Screening crystals that contain titanium by density

There are 9 candidates, all crystals that contain titanium. The goal is a density of 6.0 g/cm³, with a tolerance of 0.1 g/cm³. Calculations use LDA in VASP, one crystal at a time. Each candidate's mean atomic mass is listed below. No calculation is needed for it.

```
candidate   structure  mean atomic mass (u)
Ca2TiNbSe6      P-3m1                 69.48
BaTiAg2Sb4       P4mm                111.00
BaEuTi2O6       I-42m                 48.10
TiCo           P4/nmm                 53.40
TiCoSi           Pnma                 44.96
TiSi4C5           R3m                 22.03
TiTa3C4          Pmmm                 79.85
TiO              C2/m                 31.93
HfTiO4             Pc                 48.39
```

Among crystals that contain titanium, a higher mean atomic mass mostly goes with a higher density. Earlier results show this. The choice of candidate follows it. Candidate one is BaEuTi2O6. Result: 6.8 g/cm³. Too high. TiCoSi, with a lower mean atomic mass of 44.96 u, comes next. It yields 6.0 g/cm³. This crystal meets the target of 6.0 g/cm³. The search stops.